One at a time, candidates from 12 crystals that contain cadmium are calculated with SevenNet-l3i5 in SevenNet, until one shows a formation energy of −1.16 eV/atom within 0.10 eV/atom. The following values of mean nearest-neighbour distance come from earlier calculations on the candidates.

```
candidate          mean nearest-neighbour distance (Å)
HfCdO3 (R32)                                    2.1254
CdCu2SnTe4 (Ama2)                               2.6657
Cd3Te2Se (P6_3mc)                               2.7806
Cd2SiSnP4 (I-4)                                 2.3790
HfCdO3 (R3c)                                    2.1036
Cd3CuSn2O8 (Pm)                                 2.1345
CdTiO3 (Imma)                                   2.0296
Cd3TeC (Pmmm)                                   2.4828
Cd2SnO4 (spinel)                                2.1024
MgCd3Se3S (R3m)                                 2.6159
CdGeP2 (I-42d)                                  2.4184
CdPtPb (P-42m)                                  2.8828
```

For crystals that contain cadmium, earlier results suggest that the formation energy is mostly higher where the mean nearest-neighbour distance is larger. The choice of candidates follows this trend.

1. For the first candidate, Cd3Te2Se, the result is −0.51 eV/atom.
2. To bring the value down, a crystal with a smaller mean nearest-neighbour distance is chosen: MgCd3Se3S, at 2.6159 Å. It gives −0.78 eV/atom.
3. A linear estimate places the target at a mean nearest-neighbour distance of about 2.3841 Å. The nearest candidate still available is Cd2SiSnP4, with 2.3790 Å, and its result is −0.18 eV/atom.
4. Contrary to the rule of thumb, Cd2SiSnP4 took the value further from the target. The mean nearest-neighbour distance is evidently not the only factor, and the search goes on. To bring the value down, a crystal with a smaller mean nearest-neighbour distance is chosen: Cd2SnO4, at 2.1024 Å. It gives −1.22 eV/atom.

Since the value is within the tolerance, this crystal is the answer, and no further crystals need to be checked.